The question is at which biaxial strain in the (001) plane the density of TiCu (P4/nmm) comes to 6.32 g/cm³, within 0.01 g/cm³. It was answered by calculations with PET-OMat-S using UPET. The settings available for the runs are limited to 0, +1, +2 and +3 %.

The calculation at 0 %, the first of the series, gave 6.45 g/cm³. Because stretching a crystal usually lowers its density, a value that is too high indicates on which side the next setting should lie. Accordingly, +1 % was tried, with a result of 6.39 g/cm³. According to a straight line through the two latest results, the target lies at about +2.2 %. At +2 %, the nearest possible setting, 6.32 g/cm³ was obtained. This lies within the tolerance, and the search was ended after three runs.